We searched for the share of Zn replaced by Mg at which ZnO (rock salt) had a band gap of 1.284 eV, allowing a deviation of 0.200 eV. All runs used PBEsol in FLEUR MaX-R8.1. As a first step, done beforehand, the crystal structures had been relaxed with PBE. We could only run calculations at 0, 25, 50, 75 and 100 %, so we limited the search to these settings.

Our first run was at 75 %. It gave 2.071 eV. That was too high. To learn which way the value changed, we ran a second calculation at 100 %, which gave 4.401 eV. The last step went the wrong way, so we moved to the other side, to 50 %. It gave 1.388 eV. That result fell within the tolerance of the target, and we ended the search after three runs.